**Finding the thickness of a film with (11-20) faces that gives GeSnTeSe (R3m) a target minimum direct gap**

This page tracks a search for the thickness of a film with (11-20) faces that brings the minimum direct gap of GeSnTeSe (R3m) to 0.729 eV within 0.020 eV, with each run done in SIESTA at the vdW-DF-C09 level. The crystal structures used here had been relaxed beforehand with PBE. Runs are only possible at the following settings: 6.4, 10.6, 14.9 and 19.1 Å.

A first run at 6.4 Å comes out at 0.955 eV. Since the extreme setting we began with gave a value that was too high, the search could only proceed in one direction. Running 14.9 Å next gave 0.629 eV.

The target now lies between the results at 6.4 Å and 14.9 Å, so the next run is at 10.6 Å, between the two. It gives 0.741 eV. With that, the result sits within the tolerance of the target, and the search closes after three runs.

Below, each run mentioned in the text appears once, in the same order as it was made.

```
thickness (Å)  minimum direct gap (eV)
6.4                              0.955
14.9                             0.629
10.6                             0.741
```